This search looked for the pressure that brought the lattice parameter a of GeSiC2 (P3m1) to 3.155 Å, within 0.002 Å, using SevenNet-l3i5 calculations in SevenNet 0.13.0. No runs were possible at settings other than 0, 2, 4 and 8 GPa.

The first calculation was done at 0 GPa and gave 3.176 Å.

The last value was too high. The next setting, 4 GPa, was taken from the side indicated by the fact that pressure usually shortens the lattice parameters, and the run gave 3.156 Å.

The result matched the target of 3.155 Å within the tolerance, and no further runs were made.